For GaCuSiO4 (Cc), which biaxial strain in the (001) plane gives a strain normal to the plane of 0.69 %? Within 0.07 % is close enough. Calculations with r2SCAN+D4 in the unnamed plane-wave code will tell. Only a fixed set of settings is allowed: -1, -0.5, +0.5 and +1 %.

The first run is at +0.5 %. It gives −0.34 %. So far the value is too low. Since a crystal that is stretched in a plane usually gets thinner across it, the search moves to −0.5 %. The result is 0.34 %.

A linear estimate from the last two points puts the target near −1.01 %. We run at −1 %, the closest setting on offer, and get 0.70 %. The target is met, so the search finishes.